Which strain along [110] under uniaxial stress gives GaAs (zinc blende) a lattice thermal conductivity at 300 K of 37.0 W/(m K), within 0.1 W/(m K)? To find out, we ran PBEsol calculations in GPAW at several settings. The available settings for this search are -2.4, -1.2, 0, +1.2 and +2.4 %, so the answer has to be taken from these alone.

The initial setting is 0 %, and it gives 36.3 W/(m K). That result is too low. To see which direction raises it, a second run is made at +1.2 %, giving 35.5 W/(m K).

Based on a linear estimate through the last two runs, the target should lie at about −1.1 %. At −1.2 %, the nearest available setting, the result is 36.7 W/(m K). The last step went the right way but not far enough, so the next run is at −2.4 %, further on. It gives 37.0 W/(m K). Since this matches the target of 37.0 W/(m K) within the tolerance, no further runs are needed.

The runs are gathered below in the order they were performed.

| strain (%) | lattice thermal conductivity at 300 K (W/(m K)) |
|---|---|
| 0 | 36.3 |
| 1.2 | 35.5 |
| −1.2 | 36.7 |
| −2.4 | 37.0 |